Target for this search: a formation energy of -1.99 eV/atom, within 0.08 eV/atom, among 14 crystals of space group C2/m. The candidates are calculated one by one with PBEsol in GPAW.

For each candidate, the mean nearest-neighbour distance is available from earlier work and is summarised here.

```
candidate     mean nearest-neighbour distance (Å)
Ge3Bi2Te3Se3                               2.8236
Al3Co2                                     2.3819
Ge3SnS4                                    2.6284
Al5Cu3Ag2                                  2.4932
TaAlO4                                     1.8709
Y2InCu3O6                                  1.9263
Al2GaTe3                                   2.8400
HfNbGa6                                    2.6883
Au3Pd2Ir                                   2.7883
Cu2PtRh                                    2.6158
Ge4Te3Se                                   2.8653
Ti2Mo3                                     2.6692
Ge3SnTe2Se2                                2.8415
TiTa2NbC4                                  2.1909
```

Among crystals of space group C2/m, a larger mean nearest-neighbour distance has in earlier results mostly gone with a higher formation energy, and the selection is made accordingly.

1. The search began with Al3Co2. Its formation energy came out as -0.37 eV/atom.
2. The result exceeds the target. The next candidate is therefore TaAlO4, whose mean nearest-neighbour distance is smaller at 1.8709 Å. Its result was -2.96 eV/atom.
3. The result falls short of the target. The next candidate is therefore TiTa2NbC4, whose mean nearest-neighbour distance is larger at 2.1909 Å. Its result was -0.76 eV/atom.
4. A linear estimate from the last two results placed the target at a mean nearest-neighbour distance of about 2.0120 Å. The nearest candidate left was Y2InCu3O6 (1.9263 Å), which gave -1.97 eV/atom.

This identifies the crystal in question, and no further candidates were examined.